### Finding a crystal with the wanted band gap among crystals of space group P-43m that contain nitrogen

Among 13 crystals of space group P-43m that contain nitrogen, we want one whose band gap comes to 3.4 eV, within 0.2 eV. Calculations run one candidate at a time with r2SCAN in the unnamed code.

We already have the mean nearest-neighbour distance for all candidates from earlier calculations. Here they are:

| candidate | mean nearest-neighbour distance (Å) |
|---|---|
| Sc3InN4 | 2.113 |
| CuBC4N4 | 1.273 |
| Zn3GaN4 | 1.939 |
| ScB3N4 | 1.693 |
| GaSb3N4 | 2.110 |
| Sc3GaN4 | 2.037 |
| Al3BN4 | 1.739 |
| AlB3N4 | 1.638 |
| ScGa3N4 | 1.978 |
| In4PN3 | 2.239 |
| In4P3N | 2.356 |
| Sc3AlN4 | 2.001 |
| B4As3N | 1.848 |

Among crystals of space group P-43m that contain nitrogen, a larger mean nearest-neighbour distance has mostly gone with a smaller band gap in earlier results. We use that to guide the choice.

1. To start, we calculate B4As3N and get 0.3 eV.
2. Too low a value calls for a smaller mean nearest-neighbour distance. The candidate CuBC4N4, with 1.273 Å, is calculated next and gives 3.5 eV.

That fits the target of 3.4 eV, so this crystal is the answer.